Which of the 12 crystals that contain magnesium reaches a minimum direct gap of 5.78 eV, within 0.20 eV? To answer this, PBE0 calculations in VASP are run for one candidate at a time. All calculations start from structures previously relaxed with PBEsol.

Already known for all candidates, the mean atomic mass is listed below.

```
candidate,structure,mean atomic mass (u)
Mg2Be2TeSe3,R3m,53.9
Mg2SnO4,spinel,33.0
MgSc4CdSe8,F-43m,67.7
MgHg4Se5,I-4m2,122.2
NaMgAs,P4/nmm,40.7
Mg2HfO4,Imma,41.6
Mg2As2O7,C2/m,28.2
Mg3ZnO4,R-3m,25.3
MgZnCd2Se4,P3m1,78.8
MgGaInSnN4,Pm,47.9
MgPb2SeS2,P-3m1,97.0
MgZnGeO3,P3m1,35.1
```

For crystals that contain magnesium, earlier results point to a link: a higher mean atomic mass usually comes with a smaller minimum direct gap. The search uses this as a guide.

The search opens with MgSc4CdSe8, which gives 2.37 eV.

Since the result is below the target, the next candidate has a lower mean atomic mass. The choice is Mg3ZnO4 (25.3 u), which gives 5.89 eV.

With this result, the crystal sought has been found.